**Which of the crystals that contain phosphorus has the maximum zone-centre phonon frequency without LO shift we want**

We look for a crystal with a maximum zone-centre phonon frequency without LO shift of 540.98 cm⁻¹, within 6.00 cm⁻¹, among 9 crystals that contain phosphorus, calculating one candidate after another with PBE+D3(BJ) in CP2K. Earlier calculations already give the bulk modulus of each candidate, as the table below shows.

| candidate | bulk modulus (GPa) |
|---|---|
| In2PN (P-4m2) | 87 |
| Al5As3P2 (R3m) | 78 |
| GaInSbP (R3m) | 57 |
| In3SbP2 (Imm2) | 55 |
| InP (zinc blende) | 65 |
| Al2PN (P-4m2) | 122 |
| Al4AsP3 (P-43m) | 83 |
| In2TlP3 (P3m1) | 60 |
| Ga4As3P (P-43m) | 71 |

The choice is guided by what earlier results show for crystals that contain phosphorus: those with a higher bulk modulus mostly also have a higher maximum zone-centre phonon frequency without LO shift.

First up is Al4AsP3: its maximum zone-centre phonon frequency without LO shift comes out at 433.37 cm⁻¹. That is too low, so the next candidate should have a higher bulk modulus: Al2PN, with 122 GPa. It gives 537.97 cm⁻¹. That settles it: this is the crystal that meets the target of 540.98 cm⁻¹.